Runs with LDA in GPAW 26.7.0 search for the pressure that brings the volume per atom of CsPbI3 (cubic perovskite) to 38.0 Å³, within 0.4 Å³. Runs are possible only at 0, 2, 4 and 6 GPa.

Starting at 0 GPa yields 46.1 Å³. The value so far is too high. Since pressure lowers the volume per atom, the next setting is 4 GPa. It gives 40.1 Å³. Drawing a straight line through the last two results puts the target at about 5.4 GPa. The run at 6 GPa, the nearest setting, gives 38.2 Å³. That is within the tolerance of the target, so the search ends.

All runs described above are listed below in the order they were made.

```
pressure (GPa),volume per atom (Å³)
0,46.1
4,40.1
6,38.2
```